Tuning the change in volume per atom of AlB3N4 (Pmm2) by pressure

The aim is the pressure that brings the change in volume per atom of AlB3N4 (Pmm2) to -3.35 % within 0.30 %. The calculations use PET-OMAD-S+D3(BJ) in UPET 0.3.1. Calculations are available only at 1, 2, 3 and 4 GPa.

The first run, at 3 GPa, gives -8.31 %. Since the result falls short of the target and the direction of change is not yet known, a second run follows at 2 GPa, yielding -6.51 %. A straight line through the two most recent points meets the target near 0.2 GPa. The run at 1 GPa, the nearest possible setting, yields -3.48 %. The result meets the target of -3.35 % within the tolerance, ending the search after three runs.

All runs are collected in the table below, in the order of execution.

| pressure (GPa) | change in volume (%) |
|---|---|
| 3 | -8.31 |
| 2 | -6.51 |
| 1 | -3.48 |